I am searching 8 crystals of space group C222 that contain arsenic for a formation energy of -0.0939 eV/atom, within 0.0100 eV/atom, calculating one candidate at a time with PET-OMAD-S in UPET.

Listing the volume per atom of each candidate, taken from calculations done before:

```
candidate	volume per atom (Å³)
AlGaIn4As6	26.34
Al6AsP5	20.84
In6AsP5	25.86
Ga6SbAsP4	21.77
Ga6AsP5	20.51
Al4Cu2AsPSe4	21.36
AlIn4SbAs6	28.07
AlGa2In3As6	25.42
```

Earlier results for crystals of space group C222 that contain arsenic show that those with a larger volume per atom mostly have a higher formation energy. I use this to choose the next candidate. First run: Ga6SbAsP4, with a formation energy of -0.3108 eV/atom. Below target. Next candidate: In6AsP5, volume per atom 25.86 Å³, which is larger. It gives -0.2007 eV/atom. To bring the value up I chose AlIn4SbAs6, whose volume per atom of 28.07 Å³ is larger. Its result is -0.1000 eV/atom. Good enough: this crystal meets the target, and it took three runs.